Task: find which of 12 crystals that contain tin has a volume per atom of 11.8 Å³ within 0.8 Å³, calculating the volume per atom with r2SCAN in VASP for one candidate at a time. The table gives the known mean atomic mass for every candidate.

| candidate | structure | mean atomic mass (u) |
|---|---|---|
| Sn2Pb3S5 | C2/m | 101.9 |
| GeSn | Fmmm | 95.7 |
| Cu2SnO4 | I-42m | 44.3 |
| PtSn3P2 | P1 | 102.2 |
| LaScTiSnO6 | F-43m | 44.6 |
| Ga8GeSnO16 | P-1 | 38.7 |
| ZrSnS4 | Imma | 56.4 |
| SnBiSbTe4 | I-4m2 | 137.1 |
| SiGe4Sn3 | P3m1 | 84.3 |
| CoNi2Cu3Sn2 | Pm | 75.5 |
| AgSn | P3m1 | 113.3 |
| Sn8Pb2Te8SeS | Cmmm | 124.8 |

Earlier results for crystals that contain tin show that those with a higher mean atomic mass mostly have a larger volume per atom. This guides the choice. First: Sn8Pb2Te8SeS, giving 31.6 Å³. The result is too high. Ga8GeSnO16, with the lower mean atomic mass of 38.7 u, follows and gives 11.3 Å³. This is the crystal sought. The search took two runs.